Using r2SCAN in VASP, I looked for the shear strain between [100] and [010] at which the minimum direct gap of ZrTi2Pb3O9 (Pm) equals 2.650 eV to within 0.006 eV. Only the following settings could be computed: 0, +1.5, +3 and +4.5 %.

The first calculation, at 0 %, comes out at 2.624 eV. Because I had started at an extreme setting and fallen short, there was only one direction left to go. I moved to +1.5 % and obtained 2.654 eV. This falls within the tolerance, and I stopped there.